For ZnS (zinc blende), the biaxial strain in the plane normal to [001] is varied until the volume per atom equals 18.09 Å³ within 0.04 Å³. Each run uses LDA in the unnamed code. The settings at which a run can be performed are -3, -1.5, 0, +1.5 and +3 %, and no intermediate values are available.

Starting point: 0 %, with a result of 18.57 Å³. -1.5 % is chosen next because the value so far is too high and stretching a crystal usually gives it more volume. It gives 18.35 Å³. The last two runs define a straight line that meets the target at about -3.3 %. At -3 %, the nearest setting available, the result is 18.10 Å³. The value is within the tolerance. The search ends.